For MgSiN2 (P3m1), I look for the biaxial strain in the (0001) plane at which the band gap comes to 1.460 eV, within 0.008 eV, using PBE in Quantum ESPRESSO 7.5. The available runs cover 0, +0.5, +1 and +1.5 %, with nothing in between.

At 0 %, the first run comes out at 1.508 eV. The first run was made at an extreme of the available settings, and the value obtained was too high. Only the settings on one side therefore remain, and +0.5 % is taken next. It gives 1.458 eV. It falls within the tolerance, which ends the search after two runs. Interpolating between the results, I estimate exactly 1.460 eV at about +0.480 %.